Calculations with PBEsol in GPAW are used to find the biaxial strain in the (110) plane at which the density of ScSb (rock salt) equals 5.665 g/cm³ to within 0.007 g/cm³. No settings other than -1, -0.5, 0, +0.5 and +1 % can be run.

At +0.5 %, the first calculation yields 5.650 g/cm³. The result so far is too low, and stretching a crystal usually lowers its density. On that basis the search continues with -0.5 %, which returns 5.719 g/cm³.

The target lies between the results at -0.5 % and +0.5 %. The next run, at 0 %, gives 5.684 g/cm³. Outcome: no setting found. The results for the neighbouring settings 0 % and +0.5 % enclose the target, 5.665 g/cm³, but each lies outside the tolerance. Of the two, +0.5 % comes closest with 5.650 g/cm³, and interpolating linearly gives the target at roughly +0.28 %.